Target: a minimum direct gap of 0.40 eV, tolerance 0.10 eV, among 13 crystals of space group Cm. The calculations use PBEsol in GPAW and treat one candidate at a time.

The mean atomic mass of every candidate is already known:

| candidate | mean atomic mass (u) |
|---|---|
| Ag2HgSiTe3S | 107 |
| AlGa2InO6 | 38 |
| MgZnSn2O6 | 42 |
| B2PN | 17 |
| ZrTi2Pb3O9 | 64 |
| RbGeI2Br | 98 |
| Al4GaAs5 | 55 |
| Al3Ga5As8 | 64 |
| MgGe2SnN4 | 43 |
| Si3GeO8 | 24 |
| Zn3CdHg2Te6 | 123 |
| Y3AlO6 | 39 |
| Mg3Cd3SeS5 | 54 |

Earlier results on crystals of space group Cm guide the selection. Where the mean atomic mass is higher, the minimum direct gap is mostly smaller.

The first calculation treats Al4GaAs5 and yields 1.54 eV.

The value is too high. Next comes ZrTi2Pb3O9, with a higher mean atomic mass of 64 u, and it gives 2.49 eV.

For ZrTi2Pb3O9, the value moves the wrong way. The mean atomic mass alone does not settle the outcome. Since the value is too high, we choose Ag2HgSiTe3S, whose mean atomic mass is higher at 107 u. Its result is 0.33 eV.

This crystal is the one the search looks for, and the search ends after three runs.